### Determination of the biaxial strain in the (001) plane that yields a prescribed minimum direct gap in Ge3SnSe2S2 (Pm)

A sequence of runs with rev-vdW-DF2 in VASP is carried out to identify the biaxial strain in the (001) plane at which the minimum direct gap of Ge3SnSe2S2 (Pm) equals 1.020 eV within 0.005 eV. The settings considered here are restricted to -1.6, -0.8, 0, +0.8 and +1.6 %.

Starting at 0 %, the calculation gives 1.002 eV. The result falls short of the target. A second run, at −1.6 %, is needed to establish the direction, and it gives 0.769 eV. As the last step led away from the target, the setting is moved the other way, to +1.6 %, resulting in 1.021 eV. The result is therefore sufficiently close to the target of 1.020 eV, and no further runs were needed. An exact value of 1.020 eV would correspond, by interpolation between the runs, to roughly +1.516 %.